The target is an in-plane stress of -0.82 GPa for LaNd (R-3m), within 0.09 GPa, and the variable to adjust is the biaxial strain in the (0001) plane. Each run was a calculation with PBE in VASP. The calculations were limited to the settings -1.5, -0.75, +0.75 and +1.5 %. Any answer therefore refers to one of these values rather than to a point in between.

At -0.75 %, the first calculation gives -0.40 GPa. It is known that more stretching needs more tensile stress. As the result up to this point was too high, this pointed towards -1.5 %, which gave -0.84 GPa. This lies close enough to the target of -0.82 GPa, and the search was therefore stopped after two runs.